# Which strain along [1-100] under uniaxial stress gives WN2 (P-6m2) the volume per atom we want?

Calculations with optB88-vdW, run in CP2K, are used here to find the strain along [1-100] under uniaxial stress that brings the volume per atom of WN2 (P-6m2) to 9.73 Å³ within 0.01 Å³. Runs are possible at -1, 0, +1 and +2 %, and at no other settings.

The first run, at 0 %, gives 9.67 Å³. It is well established that stretching a crystal usually gives it more volume. Given that the current value is too low, +2 % is the natural next choice, and it yields 9.79 Å³. Going by a straight line through the last two runs, the target should be near +1.0 %. The nearest setting, +1 %, produces 9.73 Å³. Close enough: the search is complete.